Which of 13 crystals that contain hafnium has a Young's modulus of 108.05 GPa within 9.00 GPa? To answer this, candidates were calculated one after another using PET-OMat-S as implemented in UPET 0.3.1.

Earlier calculations provide the formation energy for every candidate. These values are collected in the following table.

```
candidate    structure  formation energy (eV/atom)
HfTa3Al2C2        P3m1                     -0.6040
HfNb3Mo2C3        P3m1                     -0.4177
Zr3Hf2In         P-6m2                     -0.0683
HfVN2              R3m                     -1.1651
Hf2CoNi3Si4         Cm                     -0.7413
Hf5TaN6           P2/m                     -1.6640
Hf3Ti2CrN6          Pm                     -1.5480
ZrHfAlPt         F-43m                     -0.3842
HfSn3C4          P-43m                      0.5412
Hf2NiPtSn2         R3m                     -0.7931
Zr2HfCN2          C2/m                     -1.5720
HfTiSi           P-62m                     -0.7239
HfCrAlC         P6_3mc                     -0.3962
```

Earlier results for crystals that contain hafnium show that those with a higher formation energy mostly have a lower Young's modulus, and this trend was used to guide the choice of candidates.

The first calculation, for HfTa3Al2C2, yields a Young's modulus of 270.58 GPa.

This is too high, so a crystal with a higher formation energy was chosen next: Zr3Hf2In, with a formation energy of -0.0683 eV/atom. It gives 112.14 GPa.

Its value matches the target of 108.05 GPa within the tolerance, so this is the crystal being looked for.